On the pressure required for a given lattice parameter a of KCaZrTaO6 (F-43m)

For KCaZrTaO6 (F-43m), the pressure is sought at which the lattice parameter a comes to 8.022 Å, within 0.005 Å. Each run is a calculation with PBEsol in GPAW. The set of settings at which calculations were possible is limited to 0, 2, 4, 6 and 8 GPa.

The starting point is 0 GPa, for which the calculation returns 8.090 Å. At this stage the result is too high. It is known that pressure usually shortens the lattice parameters, and the search therefore moves to 4 GPa. This setting gives 8.033 Å. The direction was correct but the step too small. A further run at 6 GPa yields 8.006 Å. Between the adjacent settings 4 GPa and 6 GPa the result passes the target of 8.022 Å, but neither lies within the tolerance. The nearest result is that of 4 GPa, namely 8.033 Å. By linear interpolation, the target would be reached at about 4.8 GPa.